We look for the shear strain between [001] and [110] that brings the maximum zone-centre phonon frequency without LO shift of RuSi (CsCl type) to 226.92 cm⁻¹, allowing a tolerance of 3.00 cm⁻¹. The calculations use PBE in CP2K. Calculations are available only at 0, +1.2, +2.4 and +3.6 %, so the answer has to be one of these settings.

We begin at +1.2 % and obtain 235.25 cm⁻¹. This is too high, and a single run does not tell us which way to move, so a second run is made at +3.6 %. It gives 267.34 cm⁻¹.

Since the result moved away from the target, we switch to 0 % on the other side and find 219.56 cm⁻¹. Here the search finds no suitable setting. 226.92 cm⁻¹ falls between the results of 0 % and +1.2 %, two neighbouring settings, and both lie outside the tolerance. The closest result is that of 0 %, namely 219.56 cm⁻¹, and a linear interpolation suggests +0.6 %.